## Finding the biaxial strain in the (001) plane that gives GeSnO3 (C2/m) a chosen volume per atom

The target is a volume per atom of 13.68 Å³ for GeSnO3 (C2/m), within 0.02 Å³, and the variable to adjust is the biaxial strain in the (001) plane. Each run was a calculation with rev-vdW-DF2 in VASP. In practice, runs were possible at the following settings and no others: -1.5, -0.75, 0, +0.75 and +1.5 %.

A first run was made at 0 %, and the result is 13.76 Å³. It is known that stretching a crystal usually gives it more volume. As the result up to this point was too high, this pointed towards −1.5 %, which gave 13.61 Å³.

A straight line through the last two runs reaches the target at about −0.80 %. The nearest available setting is −0.75 %, which gives 13.68 Å³. This is within the tolerance: −0.75 % gives 13.68 Å³, so three runs were enough to reach 13.68 Å³.